### A search among crystals with the zinc-blende structure for a chosen longitudinal speed of sound

The task is to identify, from 11 crystals with the zinc-blende structure, a crystal whose longitudinal speed of sound equals 3.51 km/s within 0.20 km/s. I proceed candidate by candidate, calculating the longitudinal speed of sound with PET-OMAD-S in UPET 0.3.1.

For each candidate the mean atomic mass is already known. It is listed in the following table.

```
candidate  mean atomic mass (u)
CuI                       95.22
BSb                       66.28
AlAs                      50.95
CuBr                      71.72
AlSb                      74.37
AlN                       20.49
TaC                       96.48
MgSe                      51.64
AgI                      117.39
AlP                       28.98
HfN                       96.25
```

In earlier results for crystals with the zinc-blende structure, the mean atomic mass and the longitudinal speed of sound have mostly moved in opposite directions, a higher mean atomic mass going with a lower longitudinal speed of sound. I follow this trend in picking the next candidate.

The search starts with MgSe. Its longitudinal speed of sound is 4.24 km/s.

Since the value exceeds the target, the next candidate should have a higher mean atomic mass. I chose BSb (66.28 u) and obtained 5.60 km/s.

With BSb the value went the wrong way, against the expected tendency. Clearly the mean atomic mass does not settle the matter alone, and the search goes on. Since the value exceeds the target, the next candidate should have a higher mean atomic mass. I chose CuI (95.22 u) and obtained 3.40 km/s.

I stop here, since this crystal meets the target of 3.51 km/s.